Using PET-MAD-S 1.6 in UPET 0.3.1, I searched for the pressure at which Sr2PtTeO6 (I4/m) has a volume per atom of 13.18 Å³, with a tolerance of 0.02 Å³. It should be said that runs could only be carried out at 0, 2, 4 and 6 GPa, and no intermediate settings were considered.

The search began with a run at 0 GPa, giving 13.52 Å³. It is known that pressure lowers the volume per atom. As the result up to this point was too high, this pointed towards 2 GPa, which gave 13.35 Å³. A linear estimate from the last two runs puts the target at roughly 4.0 GPa, so the next run was at 4 GPa, the closest setting available. It gives 13.18 Å³. As this falls within the tolerance, no further runs were needed.

The following table brings together all of the runs, listed in the order they were completed.

```
pressure (GPa)	volume per atom (Å³)
0	13.52
2	13.35
4	13.18
```